## Which of the films with (11-20) faces that contain nitrogen has the wanted electron affinity

Using PBE in VASP 6.6.1, we calculate the electron affinity of 11 films with (11-20) faces that contain nitrogen one by one until one reaches 2.81 eV, within 0.08 eV. The following table collects the band gap of the candidates from earlier calculations.

| candidate | crystal structure | film | band gap (eV) |
|---|---|---|---|
| CdGeN2(11-20) | R3m | 5.0 Å | 0.4 |
| ScAlN2(11-20) | P3m1 | 5.0 Å | 1.7 |
| Al2Ga2PN3(11-20) | P3m1 | 8.3 Å | 0.8 |
| ZnSnN2(11-20) | R3m | 3.4 Å | 1.0 |
| InBPN(11-20) | R3m | 10.2 Å | 0.3 |
| AlN(11-20) | P6_3/mmc | 8.3 Å | 2.0 |
| HfAlN2F(11-20) | P-6m2 | 11.6 Å | 0.6 |
| YScAlN3(11-20) | P3m1 | 9.6 Å | 1.1 |
| AlIn4Sb3N2(11-20) | R3m | 4.1 Å | 1.1 |
| InAlN2(11-20) | P3m1 | 10.0 Å | 1.0 |
| Y3In2N5(11-20) | R-3m | 3.4 Å | 0.6 |

To choose among the candidates, we use what earlier results for films with (11-20) faces that contain nitrogen show: a larger band gap mostly comes with a smaller electron affinity.

1. The search starts with HfAlN2F(11-20), which gives 3.48 eV.
2. The value is too high. A larger band gap should help, so ZnSnN2(11-20) (1.0 eV) is next. Its result is 4.51 eV.
3. With ZnSnN2(11-20) the value moved away from the target. The band gap is a useful guide but not a complete one, so we continue. Since the result lies above the target, we turn to a crystal with a larger band gap. This is AlN(11-20), at 2.0 eV, and it gives 2.78 eV.

This crystal meets the target of 2.81 eV, and the search stops after three runs.